The task is to find a volume per atom of 11.230 Å³, within 0.900 Å³, among 9 crystals that contain barium. Candidates are calculated one at a time using LDA in VASP. For every candidate, the mean atomic mass is known beforehand and given below.

```
candidate    structure  mean atomic mass (u)
Ba2YGaTe5       Cmc2_1                119.03
BaSrZn2S2O2       Amm2                 56.48
Ba2SeS          P4/mmm                 96.42
BaCuTeF         P4/nmm                 86.87
Ba2HfTaO6        Fm-3m                 73.01
Ba2LaFe3O9       P-3m1                 48.34
BaSrTi2O6          R3m                 41.67
BaZr2PbO6         Amm2                 62.30
Ba2Si             Pnma                100.92
```

Candidates are chosen using a trend seen in earlier results for crystals that contain barium. Those with a higher mean atomic mass mostly show a larger volume per atom.

Starting with Ba2SeS, we obtain 32.556 Å³. Too high. The next choice is Ba2LaFe3O9, whose mean atomic mass of 48.34 u is lower, and its result is 11.236 Å³. This is within the tolerance, so this crystal is the one sought.